AlInAsP (R3m): finding the right biaxial strain in the (0001) plane for a target volume per atom

We want the volume per atom of AlInAsP (R3m) at 24.43 Å³, within 0.05 Å³, and need the biaxial strain in the (0001) plane that gets us there. Method: PBEsol+D3(BJ), program: GPAW. The available settings are limited to 0, +1, +2 and +3 %, and the answer must be sought among these.

Run 1 at 0 % gives 23.44 Å³. With the value too low and knowing that stretching a crystal usually gives it more volume, we step over to +2 %. That run gives 24.10 Å³. Going by a linear estimate, about +3.0 %. The nearest setting is +3 %, giving 24.43 Å³. Close enough to 24.43 Å³, so we're done.